Goal: find the biaxial strain in the (001) plane at which the minimum direct gap of Si3GeO8 (C2/m) reaches 6.5 eV, within 0.1 eV. Calculations with HSE06@PBE in GPAW 26.7.0. Before this step, each structure was relaxed with PBEsol. Runs are possible only at -2.4, -1.6, -0.8 and 0 %.

At 0 % the result is 5.9 eV. Too low on the first run, which already used an extreme setting. The search can only continue on the opposite side. -1.6 % gives 6.3 eV.

Drawing a line through the last two results gives about -2.40 %. At -2.4 % the result is 6.5 eV. This result is close enough to 6.5 eV, and the search ends.